Here's a search for the biaxial strain in the (0001) plane at which MoTe2 (P6_3/mmc) has a mean nearest-neighbour distance of 2.7223 Å (tolerance 0.0010 Å). All runs are LDA, done in SIESTA. We can only run at -2, -1, 0, +1 and +2 %, which means the closest match among those is the best we can report.

At 0 %, the first calculation comes out at 2.7155 Å. As the value is too low and stretching a crystal usually moves its atoms apart, the search shifts to +2 %. That run gave 2.7283 Å. From the last two runs, a linear estimate gives about +1.1 %. The next run is at +1 %, the closest setting available, and it gives 2.7216 Å. That sits within the tolerance of the target, so no further runs are needed. Total: three runs.